Screening of crystals of two elements for a chosen band gap

Which of 12 crystals of two elements has a band gap of 1.267 eV, within 0.050 eV? To answer this, the band gap was calculated for one candidate at a time with PBEsol in GPAW with local orbitals. Structural relaxation had been carried out separately with r2SCAN, prior to the calculations reported here.

Each candidate's mean atomic mass, known before the search, is shown below.

```
candidate,structure,mean atomic mass (u)
GeTe,R3m,100.1
Cu2O,Pn-3m,47.7
Hf3Si2,P4/mbm,118.3
AgCl,rock salt,71.7
SiSn,wurtzite,73.4
CdS,P6_3mc,72.2
Cu4Pd,P4_2/m,72.1
SiSn,rock salt,73.4
PtSi,Pnma,111.6
TeO3,R-3c,43.9
BAs,zinc blende,42.9
SnO2,Pbca,50.2
```

Since, for crystals of two elements, a higher mean atomic mass has mostly been found together with a smaller band gap, this trend served as a guide for the choice. To begin, SnO2 is taken, giving a band gap of 1.065 eV. Below target. Next is TeO3, chosen for its lower mean atomic mass (43.9 u), with the result 1.286 eV. Because this result lies within the tolerance, this crystal is the one sought, identified after two runs.